# Effect of biaxial strain in the (0001) plane on the band gap of MoSeS (P3m1), with a target value in view

Using r2SCAN in VASP, I look for the biaxial strain in the (0001) plane at which MoSeS (P3m1) reaches a band gap of 0.52 eV, within 0.02 eV. Structures had been relaxed with PBE+D3(BJ) prior to these runs. I can run calculations only at the following settings: -0.75, 0, +0.75 and +1.5 %.

My first run is at 0 %. It gives 0.67 eV.

This is too high. A single run does not tell me the direction, so I add a run at +0.75 % and get 0.52 eV.

The value is close enough to 0.52 eV, so I end the search after two runs.